For TiB2 (P6/mmm), the aim is a phonon-limited resistivity at 300 K of 7.2 μΩ cm within 0.1 μΩ cm. The strain along [1-100] under uniaxial stress is varied, and each setting is calculated with r2SCAN in the unnamed code. The available settings for this search are -2.4, -1.2, 0, +1.2 and +2.4 %, so the answer has to be taken from these alone.

At 0 %, the starting point, the result is 6.9 μΩ cm.
The value is below the target. Since one run alone does not indicate the direction, we try +1.2 %, which gives 7.2 μΩ cm.
With 7.2 μΩ cm at +1.2 %, the target of 7.2 μΩ cm is reached within the tolerance after two runs.